I searched 13 crystals of three elements for a minimum direct gap of 1.46 eV, with a tolerance of 0.10 eV, calculating one candidate at a time with r2SCAN in VASP.

The mean atomic mass is already known for every candidate, as listed below.

```
candidate            mean atomic mass (u)
Mg5SeS4 (Imm2)                       32.9
CdHgS2 (P-4m2)                       94.3
Cd2HgSe3 (I-4m2)                    110.4
Cd2HgTe3 (P3m1)                     134.7
Ga3AlN4 (Amm2)                       36.5
Rb2PtCl4 (P4/mmm)                    72.5
VFeP (half-Heusler)                  45.9
GaIn3N4 (Pm)                         58.8
CsAu3O2 (P-3m1)                     126.0
WSnO5 (Pmn2_1)                       54.6
AlGaS2 (I4/mcm)                      40.2
Na3TlF6 (Fm-3m)                      38.7
HfTiO4 (P-42_1m)                     48.4
```

Among crystals of three elements, a higher mean atomic mass has mostly gone with a smaller minimum direct gap in earlier results. I relied on that when picking candidates.

1. First I calculated CdHgS2 and got 0.61 eV.
2. That is too low. The next candidate has a lower mean atomic mass. It is GaIn3N4, at 58.8 u, and it gives 0.36 eV.
3. That result for GaIn3N4 goes against the trend, so the mean atomic mass alone doesn't decide it. I continued from this point. To bring the value up, Mg5SeS4 is chosen for its lower mean atomic mass (32.9 u). Result: 3.62 eV.
4. Fitting a straight line to the last two results, the target should be at a mean atomic mass of roughly 50.1 u. The closest remaining candidate is HfTiO4 (48.4 u), which gives 2.84 eV.
5. This is too high, so a crystal with a higher mean atomic mass is next: WSnO5, with 54.6 u. It gives 1.51 eV.

That matches 1.46 eV, so this is the crystal I was after, found in five runs.